**How the pressure can be chosen to give Sb (Pm-3m) a set mean nearest-neighbour distance**

For Sb (Pm-3m), we look for the pressure that brings the mean nearest-neighbour distance to 3.1038 Å, allowing a deviation of 0.0030 Å, and we do so by running LAK calculations in VASP. Here the choice is limited: a run can be performed at 0, 1, 2 and 3 GPa, and at no other setting.

Starting at 0 GPa, we obtain 3.1655 Å. To correct a value that is too high, we use the fact that pressure usually brings the atoms closer together. It points to 2 GPa as the next setting, for which we find 3.1235 Å. If we draw a straight line through the last two results, it meets the target at roughly 2.9 GPa. We therefore run at 3 GPa, the closest setting available, and obtain 3.1050 Å. That falls within the tolerance, so no further runs are needed, and the search is complete after three runs.